### Which of the crystals of space group P3m1 had the effective electron mass we wanted

We had 10 crystals of space group P3m1 and wanted one with an effective electron mass of 0.24 mₑ, give or take 0.01 mₑ. Each candidate took its own PBE+D3 calculation in GPAW, one after the other. The geometries came from an earlier relaxation with PBEsol. From earlier calculations we already had the minimum direct gap of each candidate, listed below.

| candidate | minimum direct gap (eV) |
|---|---|
| Ca2SbCl | 1.47 |
| Zn2Cd2SeS3 | 0.77 |
| Mg2ZnCdO4 | 0.95 |
| In4AsP3 | 0.36 |
| Zn3Hg3SeS5 | 0.45 |
| Al4Ga4AsP7 | 1.29 |
| Cd4SeS3 | 0.80 |
| ZnCd2HgS4 | 0.73 |
| Zn4SeS3 | 1.67 |
| ZnSiN2 | 0.77 |

For crystals of space group P3m1, earlier results suggested that when the minimum direct gap was larger, the effective electron mass was mostly larger too. That steered the choice. Our first calculation was for ZnCd2HgS4 and gave an effective electron mass of 0.09 mₑ. The value was too low. Next came Al4Ga4AsP7, a crystal with a larger minimum direct gap (1.29 eV), and it gave 0.32 mₑ. A straight line through the last two results put the target at a minimum direct gap of about 1.10 eV. Of the crystals left, Mg2ZnCdO4 came nearest, with 0.95 eV, and it gave 0.23 mₑ. So this crystal was the one, and the search ended.